**Adjusting biaxial strain in the (0001) plane to reach a target mean nearest-neighbour distance in MgZnCdTe3 (P3m1)**

At which biaxial strain in the (0001) plane does MgZnCdTe3 (P3m1) have a mean nearest-neighbour distance of 2.763 Å, to within 0.001 Å? Calculations with PBE in the unnamed plane-wave code are used to answer this. We can run the calculations at -0.5, 0, +0.5 and +1 %, and at no other settings.

The first run, at 0 %, gives 2.759 Å. The value so far is too low. Because stretching a crystal usually moves its atoms apart, the next run uses +0.5 %, which gives 2.763 Å. That is close enough to 2.763 Å, and the search stops after two runs.